# Finding the right biaxial strain in the (111) plane for a chosen phonon-limited electron mobility at 300 K normal to the strained plane in BN (zinc blende)

At which biaxial strain in the (111) plane does the phonon-limited electron mobility at 300 K normal to the strained plane of BN (zinc blende) reach 1029 cm²/(V s), within 10 cm²/(V s)? Calculations with PBEsol in Quantum ESPRESSO can answer this. For the mobility, the bands were fitted to HSE06 in VASP, and the electron–phonon couplings come from a GGA in Quantum ESPRESSO. Runs were possible at a fixed set of settings only. These were -1, -0.5, 0, +0.5 and +1 %.

The search begins at −0.5 %, with a result of 1208 cm²/(V s).

The result is above the target. We need a second point to learn the direction. At −1 %, we get 1254 cm²/(V s).

A linear estimate puts the target at roughly +1.45 %. We try +1 %, the nearest setting, and get 1032 cm²/(V s).

That is within the tolerance, and the search ends.